### How the share of Hg replaced by Bi sets the lattice parameter a of HgO (Pnma)

Our aim is a lattice parameter a of 6.6839 Å for HgO (Pnma), within 0.0200 Å, by choosing the share of Hg replaced by Bi. We find the right setting through r2SCAN+D3(BJ) calculations done with VASP 6.6.1. Keep in mind that runs are possible at 0, 6.25, 12.5 and 25 % and at no other settings.

A first run at 6.25 % gives a value of 6.8190 Å. The result exceeds the target, and we do not yet know which way to go. So we try 0 %, where the value is 6.6864 Å. This is within the tolerance, so the search ends here.